SnSe (Pnma) and biaxial strain in the (100) plane: a step-by-step search for a wanted minimum direct gap

Suppose we want the minimum direct gap of SnSe (Pnma) to be 0.488 eV, within 0.020 eV. At which biaxial strain in the (100) plane does this happen? We find out through calculations with PBEsol, run in GPAW 26.7.0. Before these calculations, the crystal structures had already been relaxed with a different method, rev-vdW-DF2. Only -1.2, 0, +1.2 and +2.4 % are available as settings for the runs, and any answer must be chosen from among them.

The first run is made at 0 % and gives a value of 0.599 eV. So far the result is too high. With only one point we do not know which way the setting should move, so a second run at +2.4 % follows, giving 0.802 eV. The last two runs define a straight line that crosses the target at around -1.3 %. At -1.2 %, the closest setting to that, the result is 0.485 eV. That result is close enough to the target, 0.488 eV, and the search ends after three runs.

The table below lists every run described above, in the order in which we carried them out.

```
strain (%),minimum direct gap (eV)
0,0.599
2.4,0.802
-1.2,0.485
```